**Search for the strain along [11-20] under uniaxial stress that gives MoSeS (R3m) a target uniaxial stress**

At which strain along [11-20] under uniaxial stress does MoSeS (R3m) have a uniaxial stress of 1.436 GPa? A deviation of up to 0.300 GPa is accepted. The search uses GFN1-xTB calculations run in tblite. Only the settings -2, -1, +1 and +2 % are available for runs.

The first run is made at -1 %. It gives -1.323 GPa. The last result was too low. It follows from physics that more stretching needs more tensile stress. The search accordingly proceeds to +2 %. The run gives 2.421 GPa. The last two results define a straight line. It meets the target near +1.2 %. The next run is at +1 %, the nearest available setting, and gives 1.256 GPa. This value is within the tolerance around the target of 1.436 GPa. The search is complete after three runs.